### Looking through crystals that contain rhenium to match a required mean nearest-neighbour distance

I wanted to find out which of 13 crystals that contain rhenium had a mean nearest-neighbour distance of 2.0378 Å, within 0.0300 Å. The candidates were calculated one at a time with MACE-MPA-0 in MACE 0.3.16.

The mean atomic mass of each candidate was already known and is listed in the following table.

```
candidate           mean atomic mass (u)
Re3B (Cmcm)                       142.36
CsGaRe2O6 (P4/mmm)                 67.10
NbReGe4 (C2/m)                     94.94
NbReW (Cmmm)                      154.32
ReWO6 (P4/mmm)                     58.26
ReW4 (R-3m)                       184.31
CrReTe6 (P4/m)                    125.48
ReW (Cmmm)                        185.03
MgHf2CdFe4Re4 (P1)                121.83
ReO3 (ReO3 type)                   58.55
Re3MoSb2S4 (Pm)                   102.63
TaNb2Re (P2/m)                    138.24
Y2ReO5 (P4/n)                      55.50
```

The choice was guided by earlier results for crystals that contain rhenium, in which a higher mean atomic mass was mostly found together with a larger mean nearest-neighbour distance. The search began with ReO3. Its mean nearest-neighbour distance came out as 1.8953 Å. This was too low, so a crystal with a higher mean atomic mass was chosen next: CsGaRe2O6, whose mean atomic mass was 67.10 u. It gave 2.0193 Å. This identified the crystal that had been sought, so no more candidates were checked.